Runs with HSE06 in VASP are used to find a crystal with a band gap of 8.65 eV, within 0.20 eV. There are 10 crystals that contain gallium to choose from, and they are calculated one at a time. These calculations start from structures relaxed with PBE. For every candidate, the mean atomic mass is already known. It is given in the table below.

| candidate | structure | mean atomic mass (u) |
|---|---|---|
| ScAl2Ga2N5 | P1 | 31 |
| Sc3GaO6 | R3 | 30 |
| Cs2Ga2Cl3F3 | R3m | 57 |
| Ga2InBiO6 | R3 | 56 |
| Ga6As3P2N | P31m | 60 |
| YGaBN3 | P3m1 | 35 |
| ScGaN2 | R-3m | 36 |
| ScGaF6 | R-3 | 29 |
| GaAlAs2 | C222 | 62 |
| LuGaO3 | R32 | 59 |

For crystals that contain gallium, earlier results link mean atomic mass and band gap. A higher value of one mostly comes with a lower value of the other. The choice of candidates follows this.

1. A first calculation for Cs2Ga2Cl3F3 yields a band gap of 4.17 eV.
2. Too low a value calls for a lower mean atomic mass. The next candidate is Sc3GaO6, at 30 u. The result is 6.07 eV.
3. This is below the target. The next crystal is ScGaF6, whose mean atomic mass of 29 u is lower. It gives 8.78 eV.

This value is close enough to the target. No further crystal is checked.